# Matching a wanted electron affinity within a set of films that contain iodine

We look for an electron affinity of 1.74 eV, within 0.09 eV, among 12 films that contain iodine. Each candidate is calculated separately. The method is PBE, the program Quantum ESPRESSO. The table shows the band gap for each candidate. These values come from earlier calculations.

| candidate | crystal structure | film | band gap (eV) |
|---|---|---|---|
| Cs2PdI2F4(100) | C2/m | 4.4 Å | 0.752 |
| K4I2O(100) | I4/mmm | 8.0 Å | 0.939 |
| CsI(110) | rock salt | 11.1 Å | 3.466 |
| CsTlI2(10-10) | P-3m1 | 9.0 Å | 3.021 |
| Li4IN(11-20) | R-3m | 7.7 Å | 1.688 |
| Ag2IBr(100) | P4/nmm | 8.6 Å | 1.454 |
| CdHgAsI(11-20) | R3m | 4.6 Å | 1.969 |
| TlI(110) | rock salt | 7.6 Å | 1.863 |
| LiPbIO(010) | C2/m | 4.1 Å | 3.078 |
| KI(110) | CsCl type | 12.3 Å | 3.041 |
| Li2HIO(001) | Pnma | 13.2 Å | 3.751 |
| K2IBr(110) | P4/mmm | 5.9 Å | 3.373 |

For films that contain iodine, earlier results link band gap and electron affinity. Where the band gap is larger, the electron affinity is mostly smaller. This helps us pick candidates.

We start with KI(110). The result is 2.00 eV.

Too high. We need a larger band gap, so we take K2IBr(110) (3.373 eV). It gives 1.91 eV.

The result is too high. A crystal with a larger band gap should help. We choose CsI(110), at 3.466 eV, and get 1.69 eV.

It is within the tolerance, so the search ends with this crystal.